I want the share of C replaced by Si at which the maximum zone-centre vibration frequency of C (diamond) reaches 503 cm⁻¹, within 30 cm⁻¹. I calculate it with r2SCAN in the unnamed code. I can only run the calculation at 0, 25, 50, 87.5 and 100 %.

The first run, at 50 %, gives 834 cm⁻¹.

That is above the target. I cannot yet tell the direction, so I run 25 % as well. Result: 1066 cm⁻¹.

From a straight line through the last two runs: about 86 %. Next run at 87.5 %, the closest I can use. Result: 590 cm⁻¹.

A linear estimate gives about 99 %. I take 100 %, the nearest setting, and get 518 cm⁻¹.

This result is within the tolerance, so no further runs are needed.